We want to find the biaxial strain in the (001) plane that brings the mean nearest-neighbour distance of Al2Ga2BiAs3 (Pm) to 2.5249 Å, with a tolerance of 0.0010 Å, using GFN1-xTB calculations in tblite 0.8.0. In this exercise the calculations can be carried out only at the settings -1.5, 0, +1.5 and +3 %, so the answer must be chosen from among these values.

The first run, at -1.5 %, gives 2.5096 Å.
At this stage the value is too low. It is known that stretching a crystal usually moves its atoms apart, and so the setting +1.5 % should bring the value closer to the target. The run gives 2.5328 Å.
Drawing a straight line through the last two results, we expect the target near +0.5 %. We therefore run at 0 %, the closest setting available, and obtain 2.5250 Å.
This falls within the tolerance, and with it the search ends after three runs in all.